## Which of the point defects in crystals that contain iodine has the wanted substitution energy

We look for a crystal with a substitution energy of 2.82 eV within 0.10 eV among 9 point defects in crystals that contain iodine. Each candidate gets its own PET-MAD-S 1.6 calculation in UPET. Earlier calculations supply the distance to the site's neighbours for all candidates. We list them in the table below.

| candidate | crystal structure | defect | mean distance to neighbours (Å) |
|---|---|---|---|
| In2IBr | Amm2 | Cl-doped, cell of 24 atoms | 2.77 |
| Y2C2IBr | – | Cl-doped, sheet, cell of 24 atoms | 2.82 |
| LaBiI2O2 | – | As-doped, sheet, cell of 24 atoms | 2.34 |
| Cs2SnI6 | Fm-3m | Bi-doped, cell of 36 atoms | 3.09 |
| Cs2TeI6 | Fm-3m | Hf-doped, cell of 36 atoms | 2.85 |
| Mg2AsI | P3m1 | Li-doped, −0.75% biaxial strain in the (0001) plane, cell of 36 atoms | 2.47 |
| CsRbPtI6 | F-43m | Ba-doped, cell of 36 atoms | 3.89 |
| MgHf2IN3 | P4/mmm | Cu-doped, cell of 28 atoms | 2.28 |
| InI | Cmcm | Cd-doped, cell of 28 atoms | 3.32 |

Among point defects in crystals that contain iodine, a larger distance to the site's neighbours mostly goes with a lower substitution energy, according to earlier results. This guides our choice of candidates.

A first calculation for Hf-doped Cs2TeI6 yields -4.58 eV. Since the value is too low, we choose Cu-doped MgHf2IN3, with a smaller distance to the site's neighbours of 2.28 Å, and obtain 2.82 eV. The result satisfies the target 2.82 eV, so the search ends here. It takes two runs.